Aim: find the pressure at which TaNbC2 (P-6m2) has a volume per atom of 10.46 Å³, within 0.03 Å³, using MS0 in VASP. Settings are limited to 0, 5, 10 and 20 GPa.

Starting at 0 GPa gives 11.06 Å³.
Pressure lowers the volume per atom. With the current value too high, the next setting is 10 GPa, which yields 10.74 Å³.
A straight line through the two latest runs hits the target at about 18.7 GPa. At 20 GPa, the nearest available setting, the result is 10.46 Å³.
The target, 10.46 Å³, is reached within tolerance, so the search ends here after three runs.